We are looking among 9 crystals of space group P-6m2 for one with an elastic constant C44 of 58 GPa, give or take 2 GPa. Candidates are calculated one by one with PBEsol in GPAW. The volume per atom for each candidate is already known from earlier calculations:

```
candidate   volume per atom (Å³)
Fe3Ge2                      13.1
NiPtRu2                     13.2
CsBa2AsBr2                  39.8
RuMoGe                      14.3
SrLiAs                      23.7
Ca2Y2As2C                   25.1
VRuGe                       13.8
SrCaO2                      15.1
CaLiAs                      21.1
```

Among crystals of space group P-6m2, those with a larger volume per atom mostly have a lower elastic constant C44, judging by earlier results. That shapes which candidate we try. The first candidate is RuMoGe, and its elastic constant C44 comes out at 76 GPa. Above target, so on to CaLiAs, where the volume per atom is larger (21.1 Å³). It gives 16 GPa. Linear estimate from the last two results: a volume per atom of about 16.3 Å³. Among the candidates left, SrCaO2 is closest (15.1 Å³) and gives 37 GPa. No hit this time. With a target of 58 GPa and the rule we searched by, the volume per atom we need lies between 14.3 Å³ and 15.1 Å³, and none of the untried candidates falls inside it. This is after three runs. The closest value on record is RuMoGe's, 76 GPa.